We looked for the biaxial strain in the (001) plane that brings the strain normal to the plane of Hf3TiC4 (Pmmm) to 0.61 % (tolerance 0.10 %), calculating with PET-OMAD-S in UPET 0.3.1. We can carry out calculations at -2, -1, +1 and +2 %, and at no other settings.

Starting at -2 %, we obtain 1.16 %.

The current value is too high. As a crystal that is stretched in a plane usually gets thinner across it, -1 % is the sensible next step, and it gives 0.59 %.

That is within the tolerance of the target, so the search stops here.